## Adjustment of share of In replaced by Al to set the lattice parameter a of GaInSb2 (Cm)

The lattice parameter a of GaInSb2 (Cm) was to be brought to 14.25 Å, within 0.02 Å, by choice of the share of In replaced by Al. The runs used PBEsol in VASP. No runs were possible between or beyond the listed settings, which were 0, 25, 50, 75 and 100 %.

A first run at 25 % gave 14.59 Å. Too high so far. One run alone could not show the direction, and a second was made at 0 %, with 14.68 Å. Since the last step went the wrong way, 50 %, on the opposite side, was tried next. It gave 14.47 Å. This moved toward the target without reaching it, so the search went further, to 75 %, which gave 14.36 Å. The last two runs, joined by a straight line, met the target near 100 %. The next run used 100 %, as near as was available, and gave 14.26 Å. With this the target was reached within the tolerance. The search took five runs in total.